Using PBEsol in SIESTA 5.4.2, we look for the biaxial strain in the (001) plane at which the minimum direct gap of Si3N4 (I-43d) comes to 3.97 eV, with a tolerance of 0.01 eV. For this question, the available settings are 0, +1, +2 and +3 %, and we cannot compute any values in between.

We start at 0 % and obtain 4.02 eV. I start at one end of the range, and the result is too high. This leaves settings on one side only. With +2 %, the value becomes 3.88 eV.

From a linear estimate based on the last two runs, we expect the target near +0.7 %. We run at +1 %, the closest available setting, and obtain 3.97 eV. Since the value is within the tolerance, the search ends.